# Biaxial strain in the (0001) plane required for a given strain normal to the plane in ScGaN2 (R-3m)

The biaxial strain in the (0001) plane at which ScGaN2 (R-3m) attains a strain normal to the plane of -0.29 %, within 0.05 %, is sought through calculations with PET-OMat-S in UPET 0.3.1. Values exist only at -1, -0.5, +0.5 and +1 %, with no intermediate settings.

The search starts at -1 %, with 0.51 %. The value so far is too high. Since a crystal that is stretched in a plane usually gets thinner across it, the next run uses +0.5 %, which gives -0.26 %. The target of -0.29 % is thus met within the tolerance.